**Screening crystals that contain tellurium by transverse speed of sound**

To find a crystal with a transverse speed of sound of 2.06 km/s, within 0.05 km/s, among 11 crystals that contain tellurium, we calculate the transverse speed of sound of the candidates one by one, with vdW-DF-cx in SIESTA.

For each candidate the volume per atom is known from earlier calculations, and the values are as follows.

| candidate | structure | volume per atom (Å³) |
|---|---|---|
| GaAgTe2 | P-4m2 | 30.67 |
| GeTe | R3m | 27.74 |
| MgTe | rock salt | 26.61 |
| Mg3Te2Se | Immm | 24.73 |
| CaZnTe2 | R-3m | 27.81 |
| In2CdTe4 | I-4 | 34.61 |
| CdTe | zinc blende | 34.24 |
| PbTe | rock salt | 34.38 |
| NaGa2TlTe4 | I422 | 29.16 |
| Al3CuP2Te2 | P-4m2 | 24.18 |
| YPbPTe | P4/mmm | 28.17 |

Among crystals that contain tellurium, a larger volume per atom has mostly gone with a lower transverse speed of sound in earlier results. We use this to decide which candidate to try.

For MgTe, the first candidate, the transverse speed of sound is 2.67 km/s. Too high. The next candidate, GaAgTe2, has a larger volume per atom of 30.67 Å³ and gives 1.71 km/s. A straight line through the last two results puts the target at a volume per atom of about 29.19 Å³. Of the remaining candidates, NaGa2TlTe4 comes nearest (29.16 Å³), and it gives 1.75 km/s. The value falls short, so we go to GeTe, whose volume per atom of 27.74 Å³ is smaller. We obtain 2.51 km/s. If we draw a straight line through the last two results, the target falls at a volume per atom of roughly 28.58 Å³. The closest candidate left is YPbPTe, at 28.17 Å³, which yields 2.33 km/s. Here the search comes to an end, and without a result. What the computations and the guiding rule tell us is that the volume per atom of the wanted crystal lies between 28.17 Å³ and 29.16 Å³. None of the candidates still untried sits in that range. For reference, the closest we got was 2.33 km/s, for YPbPTe, across five runs in total.